Identifying a crystal with a specified electron affinity among films that contain phosphorus

The question is which of 9 films that contain phosphorus has an electron affinity within 0.1 eV of 3.7 eV. r2SCAN+D4 calculations in VASP are done for one candidate at a time. The geometries were taken from earlier relaxations with PBEsol.

The following table gives the band gap of every candidate. These values come from earlier calculations.

```
candidate	crystal structure	film	band gap (eV)
In4AsPN2(100)	–	8 Å, As at the surface	1.171
In2PN(100)	–	8 Å, P at the surface	1.122
In4SbPN2(100)	–	8 Å, Sb at the surface	1.269
Al2AsP(11-20)	R3m	3.9 Å	2.406
B2PN(11-20)	–	7 Å, P at the surface	0.437
B10Sb2P3N5(11-20)	–	7 Å, Sb at the surface	0.702
CaIn2P2(11-20)	P6_3/mmc	4.0 Å	0.797
B10As2P3N5(11-20)	–	7 Å, As at the surface	0.574
In2AsP(110)	–	9 Å, P at the surface	1.244
```

For films that contain phosphorus, earlier results indicate that the electron affinity is mostly smaller when the band gap is larger. This rule guided the next choice. In2AsP(110) is calculated first. Its electron affinity is 4.1 eV. The value is above the target, and Al2AsP(11-20), with a larger band gap of 2.406 eV, is tried next. It gives 3.7 eV. This crystal is therefore the one that was looked for.